Finding the biaxial strain in the (0001) plane that gives Zn3Cd3Se2S4 (P3m1) the wanted mean nearest-neighbour distance

For Zn3Cd3Se2S4 (P3m1), the task is to tune the biaxial strain in the (0001) plane until the mean nearest-neighbour distance is 2.422 Å to within 0.001 Å. The calculations were done with Stillinger-Weber in LAMMPS. We can only run at -3, -2, -1 and 0 %, which means the closest match among those is the best we can report.

First run: -2 %, giving 2.414 Å. The current value is too low, and stretching a crystal usually moves its atoms apart. That makes -1 % the sensible next step. It gave 2.422 Å. So the answer is -1 %, where the value comes out at 2.422 Å (2.422 Å wanted), after two runs.